A shear modulus of 151.77 GPa is wanted, within 6.00 GPa. The candidates are 16 crystals of two elements. Each is calculated in turn, with PBE in VASP 6.6.1. Values of mean nearest-neighbour distance from earlier calculations are available for all candidates. They are shown here.

```
candidate    structure  mean nearest-neighbour distance (Å)
TlBi2           P6/mmm                                 3.36
PbS          NiAs type                                 3.01
TaRh3       Cu3Au type                                 2.75
SrSe         rock salt                                 3.15
Si7Ge            P-4m2                                 2.38
CaIr2      cubic Laves                                 2.83
MnO               R-3m                                 2.22
TlCl         CsCl type                                 3.37
InCu3       Cu3Au type                                 2.73
MnCo3             Pmmm                                 2.47
FeP2              Pnnm                                 2.24
AgCl         rock salt                                 2.80
SrCa3       Cu3Au type                                 4.00
SiGe                Pm                                 2.40
ZnAg3             Cmmm                                 2.88
ZrAl3       Cu3Au type                                 2.90
```

For crystals of two elements, earlier results indicate that a larger mean nearest-neighbour distance mostly goes with a lower shear modulus. The candidates are chosen with this in mind.

The first choice is MnCo3, with a result of 112.33 GPa. This is too low. So a crystal with a smaller mean nearest-neighbour distance is taken next: FeP2, with 2.24 Å. It gives 154.47 GPa. This crystal meets the requirement. The search is finished after two runs.